Among 10 crystals of four elements, the search is for a crystal with an elastic constant C12 of 483.5 GPa, within 5.0 GPa, and the candidates are taken one by one and calculated with SevenNet-l3i5 using SevenNet.

As a starting point, the table below collects the volume per atom of each candidate, as obtained in earlier calculations.

```
candidate,volume per atom (Å³)
Sr3Ti2NbO9 (P4/mmm),12.782
La2HgSnO6 (R-3),15.745
Hf2V2SiGe (P4mm),16.346
Mn2Cu2BiAs (P4mm),16.762
Al6CoNiRu (P3m1),15.549
TiCrCN (R3m),9.432
Sr2NbPbO6 (P4/mmm),15.234
NiCuIrRu (P4mm),12.965
Zn2SiGeP4 (I-4),19.971
LiAlSn2O6 (R3),10.932
```

Previous results for crystals of four elements suggest an opposing trend: where the volume per atom is larger, the elastic constant C12 is mostly lower, and the search draws on this.

The first crystal calculated is Sr2NbPbO6, which gives 56.8 GPa.

This falls short of the target, and the search therefore turns to a crystal with a smaller volume per atom, namely TiCrCN (9.432 Å³). Its result is 486.2 GPa.

With this result, the crystal in question is identified as the one that was sought, after two runs in total.